PBE calculations in VASP 6.6.1 are run one candidate at a time to find which of 11 films with (100) faces has an ionisation energy of 3.80 eV, within 0.10 eV. Values of the band gap from earlier calculations are collected below for all candidates.

```
candidate	crystal structure	film	band gap (eV)
Al4Ga2As3P3(100)	–	8 Å, P at the surface	1.23
Al2GaAs3(100)	I-4m2	8.1 Å	1.13
Sc3GaN4(100)	I4/mmm	4.5 Å	1.31
Ga2InN3(100)	Cmc2_1	15.0 Å	1.06
MgBe2Pb2S5(100)	C2/m	6.4 Å	0.77
Sc5InN6(100)	C2/m	20.5 Å	0.24
Mg2HF3(100)	–	9 Å, H at the surface	4.43
MnCdS2(100)	Pmn2_1	8.2 Å	0.81
As2Te3(100)	C2/m	7.0 Å	0.57
InHO2(100)	Pmn2_1	6.7 Å	1.58
Sr2ZrTiO6(100)	I4/m	8.5 Å	2.87
```

The choice is guided by earlier results for films with (100) faces: those with a larger band gap mostly have a higher ionisation energy. For the first candidate, As2Te3(100), the result is 4.81 eV. Since the result is too high, Sc5InN6(100) is chosen for its smaller band gap (0.24 eV). It gives 3.80 eV. This meets the target: Sc5InN6(100) gives 3.80 eV, after two runs.